## Search over strain along [0001] under uniaxial stress for a target volume per atom of MoC (WC type)

Using VASP 6.6.1 with PBE, I looked for the strain along [0001] under uniaxial stress at which the volume per atom of MoC (WC type) came to 10.36 Å³, allowing a deviation of 0.01 Å³. Runs were possible at -1, -0.5, 0, +0.5 and +1 % and at no other settings.

The starting point was +0.5 %, and the run there gave 10.45 Å³.

The result so far was too high, and stretching a crystal usually gives it more volume. That pointed to 0 % as the next setting, which gave 10.42 Å³.

The last two runs, joined by a straight line, pointed to about −1.00 %. The closest setting I could use was −1 %, and it gave 10.36 Å³.

The result was within the tolerance, which ended the search after three runs.

Here are all the runs described above, in the order I ran them:

```
strain (%)  volume per atom (Å³)
0.5                        10.45
0                          10.42
−1                         10.36
```